Calculations with PBEsol in Quantum ESPRESSO were used to find the pressure at which the mean nearest-neighbour distance of ScAl4BN6 (P3m1) came to 1.8137 Å, to within 0.0008 Å. Runs were available for 0, 1.5, 3 and 4.5 GPa, and only for these.

A first run was made at 0 GPa. It gave 1.8247 Å. The result up to this point was too high, and pressure usually brings the atoms closer together. The search accordingly moved to 1.5 GPa, where the value was 1.8203 Å. The last step went the right way but not far enough, so 3 GPa, further on, was run next. It gave 1.8162 Å. A linear estimate from the last two runs put the target at about 3.9 GPa. The run was made at 4.5 GPa, the closest setting available, and gave 1.8121 Å. For the target of 1.8137 Å, the search stopped at the neighbouring settings 3 GPa and 4.5 GPa, whose results lay on opposite sides of it and outside the tolerance. Of these, 4.5 GPa came closer, with 1.8121 Å. A straight-line estimate between the two gave about 3.9 GPa.